Which of 9 films that contain tellurium has an electron affinity of 3.887 eV within 0.030 eV? To answer this, the electron affinity was calculated candidate by candidate using PBEsol in CP2K 2026.2. Structural relaxation was carried out beforehand with PBE. The band gap of each candidate, taken from earlier calculations, is listed below.

| candidate | crystal structure | film | band gap (eV) |
|---|---|---|---|
| Cd5Te4Se(010) | R3m | 9.3 Å | 1.30 |
| HgCdTe2(11-20) | R3m | 4.7 Å | 1.58 |
| TeSe(100) | C2 | 11.0 Å | 0.63 |
| Sc2GeTe3Se(010) | Imm2 | 8.8 Å | 0.46 |
| CdHgTeS(11-20) | P3m1 | 8.9 Å | 1.04 |
| AlCuTe2(11-20) | R-3m | 8.0 Å | 1.82 |
| CdPbTe2(10-10) | R-3m | 5.2 Å | 0.63 |
| LiInTe2(110) | I-42d | 9.2 Å | 1.61 |
| Sc2GeTe4(100) | I-4m2 | 8.9 Å | 0.59 |

For films that contain tellurium, earlier results indicate that the electron affinity tends to be smaller when the band gap is larger. This was used to select the next candidate. The first candidate is CdHgTeS(11-20), with an electron affinity of 4.282 eV. Too high. Moving to a larger band gap, the next candidate is HgCdTe2(11-20) (1.58 eV), which yields 3.609 eV. Connecting the last two results by a straight line gives a band gap of about 1.36 eV for the target. The next candidate, Cd5Te4Se(010) (1.30 eV), gives 4.079 eV. The search ended without a match. From the results obtained and the selection rule, the target crystal is expected to have a band gap between 1.30 eV and 1.58 eV, but none of the untried candidates falls in this interval. The closest value was obtained for Cd5Te4Se(010), at 4.079 eV.